**Screening of crystals of space group R3m for minimum direct gap**

The aim is to find, among 9 crystals of space group R3m, one with a minimum direct gap of 0.925 eV to within 0.200 eV. Candidates are calculated one after another using r2SCAN0 in VASP. The calculations start from structures previously relaxed with PBE.

The mean atomic mass is already known for every candidate and is listed below.

```
candidate   mean atomic mass (u)
SrTiO3                        37
Zn3CdO4                       47
TiSnPb2O6                     68
GaInAs2                       84
CaTiO3                        27
SrZrHfSnO6                    57
HgZnTe2                      130
BaTiO3                        47
HfTiPb2O6                     74
```

Earlier results for crystals of space group R3m show that those with a higher mean atomic mass mostly have a smaller minimum direct gap, and this guides the choice.

The first candidate is TiSnPb2O6, with a calculated minimum direct gap of 5.167 eV. Too high a result leads to GaInAs2, a candidate with a higher mean atomic mass (84 u). The calculation gives 1.046 eV. That crystal meets the target of 0.925 eV, and the search stops here.